A search for a given estimated Vickers hardness among crystals of four elements

The goal is an estimated Vickers hardness of 18.7 GPa, within 0.6 GPa. There are 13 crystals of four elements to choose from, and each is calculated with PBEsol in the unnamed plane-wave code only when needed. Known from earlier calculations, the bulk modulus of each candidate is given in the following table.

```
candidate         bulk modulus (GPa)
Si3GeSn2N8 (Cc)                  171
AlInSbAs (P3m1)                   54
Al6SbAsP4 (C222)                  77
Ga6SbAsP4 (C222)                  75
Si3Ge2SnN8 (Cc)                  184
Si2GeSn3N8 (Cm)                  215
AlInAsP (P3m1)                    69
SiGe2Sn3N8 (Cm)                  204
AlGaInSb3 (Cm)                    49
GaIn2AsP2 (Cm)                    67
AlIn2AsP2 (Cm)                    69
In2BAsP2 (Cm)                     80
In6SbAsP4 (C222)                  59
```

To pick the next candidate, we use a trend seen in earlier results for crystals of four elements: a higher bulk modulus mostly comes with a higher estimated Vickers hardness.

First, AlInSbAs is calculated, giving 4.0 GPa. Too low. A higher bulk modulus is needed, so Si2GeSn3N8 (215 GPa) is next, giving 18.2 GPa. This crystal matches the target of 18.7 GPa within the tolerance, so it is the one we were looking for.